## BN (zinc blende): finding the isotropic strain that gives the wanted width of the top valence band

We want the width of the top valence band of BN (zinc blende) to be 6.34 eV, give or take 0.04 eV. The setting we change is the isotropic strain. Each run is an LDA calculation in the unnamed code. The calculations can be done at -3, -2.5, -2, -1.5, -1, -0.5, 0, +0.5, +1.5, +2 and +2.5 %. No other settings are available.

We start at 0 %. The result is 6.77 eV. This is above the target. One point alone shows no direction, so we add a run at +2.5 %. It gives 6.25 eV.

From the last two runs, a linear estimate puts the target at about +2.07 %. We take +2 %, the closest available. It gives 6.35 eV. This is close enough to the target of 6.34 eV, and we stop after three runs.

The table below lists all of these runs, in the order they were made.

```
strain (%),top valence band width (eV)
0,6.77
2.5,6.25
2,6.35
```